This search covers 14 crystals that contain cobalt. It looks for a longitudinal speed of sound of 5.177 km/s, within 0.100 km/s. Each run is a PBEsol calculation in VASP for a single candidate. The mean atomic mass is available for all candidates. The table shows it.

```
candidate       structure  mean atomic mass (u)
CoAs                 Pnma                    67
Co2IN               P-4m2                    65
Ga2CoIr            P4/mmm                    98
ZrCoBi       half-Heusler                   120
Fe2CoNi              Pmmm                    57
Co2Ag              I4/mmm                    75
Sc2AlCo            P4/mmm                    44
Ga2CoRu           Heusler                    75
Nb4Co4Si3Ge         P-43m                    64
MnCoSb       half-Heusler                    79
Co2C                 Pnnm                    43
BeAlCo2           Heusler                    38
LuCo3B2            P6/mmm                    62
Co3NiSi8            Pm-3m                    38
```

Earlier results for crystals that contain cobalt show a trend. Those with a higher mean atomic mass mostly have a lower longitudinal speed of sound. This guides the choice of candidates. The search starts with Ga2CoIr. The calculated longitudinal speed of sound is 4.859 km/s. Since the value is too low, MnCoSb follows. Its mean atomic mass of 79 u is lower. The calculation gives 5.151 km/s. Its value meets the target of 5.177 km/s within the tolerance. The search stops with this crystal.